Target: a maximum gap near the Fermi level of 1.016 eV within 0.100 eV, among 14 point defects in crystals that contain magnesium. Each candidate was calculated individually with r2SCAN using the unnamed code.

The table below lists the change in volume per atom of each candidate as known from earlier calculations.

```
candidate   crystal structure                      defect  change in volume (%)
MgGaInO4                  R3m  Sn-doped, cell of 28 atoms                   1.0
Ba2MgP2                  Ibam   S-doped, cell of 30 atoms                  -0.8
Mg4TeS3                    Pm  Sb-doped, cell of 32 atoms                  -0.1
Mg3N2                P6_3/mmc   P-doped, cell of 70 atoms                   2.0
MgMoO4                   C2/m  Ag-doped, cell of 24 atoms                   3.8
MgGeP2                  I-42d  Be-doped, cell of 40 atoms                  -2.1
MgZnCd2S4                P3m1   B-doped, cell of 32 atoms                   1.6
MgSe              zinc blende  Mo-doped, cell of 54 atoms                   0.2
MgGa2SiN4               I-42m  In-doped, cell of 40 atoms                   1.7
Mg2InSbN4              Pmn2_1  Ag-doped, cell of 64 atoms                   0.7
MgHg3Te4                I-42m  Cd-doped, cell of 32 atoms                   0.0
Mg2AlAgTe4              I-42m  Ti-doped, cell of 40 atoms                   0.6
Mg2SiSnO6                  R3  Ge-doped, cell of 70 atoms                   0.8
MgTi2O5                  Cmcm  Zr-doped, cell of 48 atoms                   1.5
```

Within point defects in crystals that contain magnesium, earlier results link a larger change in volume per atom to a larger maximum gap near the Fermi level in most cases. The candidates were chosen on this basis.

The search starts with Ag-doped MgMoO4, which gives 2.525 eV.

Since the value exceeds the target, In-doped MgGa2SiN4 was taken next because of its smaller change in volume per atom of 1.7 %. The result is 3.101 eV.

In-doped MgGa2SiN4 moved the result away from the target. The change in volume per atom thus does not fully govern the outcome, and the search was continued. To lower the result, a candidate with a smaller change in volume per atom was selected: S-doped Ba2MgP2, with -0.8 %. It gives 0.987 eV.

This crystal meets the criterion, and the search stops here.